# Looking through films that contain hafnium for the right band gap

The question was which of 10 films that contain hafnium has a band gap of 3.01 eV, within 0.10 eV. I calculated the band gap one candidate at a time with r2SCAN+D3(BJ)-ATM in the unnamed plane-wave code. Earlier calculations already give the mean nearest-neighbour distance of every candidate, listed below.

| candidate | crystal structure | film | mean nearest-neighbour distance (Å) |
|---|---|---|---|
| HfO2(100) | P4_2/nmc | 9.0 Å | 2.05 |
| Hf2CN4(10-11) | P-3m1 | 11.3 Å | 1.71 |
| HfTiSi3Ge(100) | C2 | 6.5 Å | 2.54 |
| HfAl(11-20) | WC type | 10.7 Å | 2.85 |
| HfTiN2(001) | Pmmn | 10.5 Å | 2.16 |
| HfTaNbC3(110) | I4mm | 9.0 Å | 2.16 |
| HfSiO4(010) | Cmmm | 13.0 Å | 1.84 |
| ScHfTaO6(100) | P4_2nm | 9.6 Å | 1.95 |
| SrHfO3(100) | Pnma | 5.8 Å | 2.07 |
| HfN(001) | rock salt | 18.2 Å | 2.22 |

Among films that contain hafnium, a larger mean nearest-neighbour distance has mostly gone with a smaller band gap in earlier results. That steered which candidate I picked next. The first candidate was HfTiN2(001), and its band gap came out as 0.00 eV. The value was below the target. Going to a smaller mean nearest-neighbour distance meant Hf2CN4(10-11), at 1.71 Å, which gave 3.06 eV. That matches the target of 3.01 eV, so the search among the crystals ended here after two runs.